The question is at which pressure the volume per atom of P3N5 (Imm2) reaches 9.3 Å³, within 0.1 Å³. Calculations with PBEsol in VASP are used to answer it. Calculations could be carried out only at the following settings: 0, 4, 8 and 16 GPa.

The initial run at 4 GPa returned 9.0 Å³. Since the value so far is too low and pressure lowers the volume per atom, the search continued with 0 GPa. This run gave 9.3 Å³. This result falls within the accepted tolerance around the target of 9.3 Å³. No further setting was tested.